I searched 14 crystals of space group P6_3mc that contain carbon for a formation energy of 1.0670 eV/atom, allowing 0.0300 eV/atom either way, calculating one candidate at a time with PBE+D3(BJ) in VASP 6.6.1.

Earlier calculations give the volume per atom for all candidates. I list them below.

| candidate | volume per atom (Å³) |
|---|---|
| SiPbC2 | 14.186 |
| Si2GeC | 15.119 |
| NbBiC2 | 18.440 |
| VPC2 | 10.279 |
| TaPC2 | 11.551 |
| GeC | 11.951 |
| GePb2C | 25.466 |
| NbSbC2 | 17.499 |
| TaSbC2 | 17.677 |
| GePbC2 | 15.361 |
| TaBiC2 | 18.226 |
| VBiC2 | 16.554 |
| SiC | 10.274 |
| NbPC2 | 11.434 |

For crystals of space group P6_3mc that contain carbon, the earlier data suggest a pattern: the volume per atom and the formation energy mostly rise together. So when I needed a higher formation energy, I looked at candidates with a larger volume per atom.

1. First I calculated SiPbC2 and got 0.8463 eV/atom.
2. That is too low, so I moved to a crystal with a larger volume per atom: VBiC2, at 16.554 Å³. It gave 0.9224 eV/atom.
3. Too low. I picked TaBiC2 next, with a larger volume per atom of 18.226 Å³, and obtained 0.7857 eV/atom.
4. TaBiC2 did not follow the rule of thumb: its result moved away from the target. So the volume per atom is only part of the picture, and the search continued. To bring the value up, I turned to a crystal with a larger volume per atom. That was NbBiC2, at 18.440 Å³, which gave 0.8365 eV/atom.
5. The result was below the target, so the next run was GePb2C, with its larger volume per atom of 25.466 Å³. It gave 1.0518 eV/atom.

That is the crystal I was looking for: GePb2C, with 1.0518 eV/atom, found in five runs.